The aim of this part of the work was to locate the strain along [100] under uniaxial stress for which the mean nearest-neighbour distance of Si8Ge3C (Cm) equals 2.222 Å within a tolerance of 0.001 Å. The calculations were carried out with r2SCAN in VASP 6.6.1. Since runs are possible only at -4.5, -3, -1.5 and 0 %, the answer is restricted to these values.

The search started from -4.5 %, which gives a value of 2.212 Å. It is known that stretching a crystal usually moves its atoms apart. As the current result was too low, this pointed to -1.5 % as the next setting, and the run there gave 2.219 Å. A straight line through the last two results reaches the target at about -0.2 %. The nearest available setting is 0 %, which gives 2.222 Å. The calculation at 0 % gives 2.222 Å, which satisfies the target of 2.222 Å. In total, three runs were needed.